**Ge3SnS4 (Pm): finding the strain along [100] under uniaxial stress that gives the wanted uniaxial stress**

The task: find the strain along [100] under uniaxial stress at which Ge3SnS4 (Pm) has a uniaxial stress of 0.42 GPa, within 0.05 GPa. We use PBEsol in VASP for each run. The calculations can be done at -1, -0.5, +0.5 and +1 %. No other settings are available.

First run: at -0.5 %, we get -0.25 GPa.

The last value was too low. Since more stretching needs more tensile stress, the right move is toward +1 %. The result there is 0.42 GPa. That falls within the tolerance. We are done after two runs.